**Screening films that contain silicon for a target ionisation energy**

The task was to identify which of 15 films that contain silicon has an ionisation energy of 8.47 eV within 0.10 eV. The ionisation energy was computed successively for individual candidates with LDA in GPAW. The structures entering these calculations had been optimized with PBEsol. Earlier calculations provide the band gap for all candidates, as summarised below.

```
candidate       crystal structure                    film  band gap (eV)
Si2GeN4(010)               P2_1/m                   4.5 Å          0.647
SiO2(0001)                 P3_221                   7.3 Å          3.717
TiSiC2(11-20)                P3m1                   4.9 Å          0.372
SnSiO4(100)               P-42_1m                   4.5 Å          2.530
SiGeN2O(010)                   Cc                   5.6 Å          2.163
Si3Ge(11-20)                  R3m        11.6 Å, H-capped          0.831
Si5Ge(010)                   Imm2        17.4 Å, H-capped          0.717
Sc2Si2O7(110)                C2/m                  10.1 Å          4.127
SiGeO4(001)                  P2_1                  14.1 Å          2.894
SiGePbC(11-20)                R3m                   3.8 Å          0.792
SiGe(110)             zinc blende        17.7 Å, H-capped          0.731
ZrSiSeO3(110)                   –  9 Å, Se at the surface          1.173
Si3GeSn2(100)                Imm2         4.1 Å, H-capped          1.315
MgSiAs2(110)                I-42d                  10.5 Å          0.896
Si3N4(0001)                P6_3/m                   7.3 Å          1.899
```

For films that contain silicon, earlier results indicate that the ionisation energy is mostly higher where the band gap is larger. The search made use of this relation.

1. The calculation for MgSiAs2(110), taken first, gives 5.37 eV.
2. To raise the result, we selected a crystal with a larger band gap: SiGeO4(001), at 2.894 eV. Its calculation yields 8.08 eV.
3. The value lies below the target. The next candidate, SiO2(0001), has a larger band gap of 3.717 eV and gives 8.51 eV.

This agrees with the target of 8.47 eV within the tolerance, so this crystal is the one sought, identified after three runs.